Searching over the biaxial strain in the (001) plane to reach a target electronic permittivity for Ba2TiSnO6 (Fm-3m)

In this example we wanted to know at which biaxial strain in the (001) plane the electronic permittivity of Ba2TiSnO6 (Fm-3m) reached 5.30, within 0.01. We answered this with PBE calculations in VASP. We could only run calculations at -2, -1, 0, +1 and +2 %, so we limited the search to these settings.

The first run, at 0 %, gave 5.33. Too high. One run did not tell us the direction, so we made a second one at +2 % and got 5.41. We drew a straight line through the last two results. It crossed the target at about -0.8 %, so we ran the nearest available setting, -1 %, and got 5.30. The value lay within the tolerance, and the search was complete after three runs.